### Determination of the biaxial strain in the (001) plane required for a target volume per atom in Ba2YCu3O8 (P4/mmm)

The biaxial strain in the (001) plane at which the volume per atom of Ba2YCu3O8 (P4/mmm) reaches 12.550 Å³, within 0.020 Å³, was determined from PBE calculations performed with the unnamed code. No runs are possible at settings other than -3, -2, -1 and 0 %.

A value of 12.700 Å³ resulted from the initial run at 0 %. The value obtained so far was too high. Since stretching a crystal usually gives it more volume, the search moved to -1 %, which gave 12.544 Å³. This is within the tolerance, and the search was therefore ended. Exactly 12.550 Å³ would be reached at approximately -0.96 %, as estimated by interpolation between the runs.